Choosing the thickness of a film with (11-20) faces for a set band gap in Hg2SeS (P3m1)

Wanted is the thickness of a film with (11-20) faces at which the band gap of Hg2SeS (P3m1) comes to 1.6 eV, give or take 0.1 eV. The answer comes from calculations with r2SCAN in VASP 6.6.1. The available settings are limited to 4.2, 6.4, 8.5 and 10.6 Å.

A first calculation at 8.5 Å yields 1.1 eV. The result is too low, and one run cannot show the direction. So the next run is at 6.4 Å, which gives 1.3 eV. The value moved the right way but is still short of the target. Going on to 4.2 Å gives 1.6 eV. This is within the tolerance of the target. The search ends with three runs in total.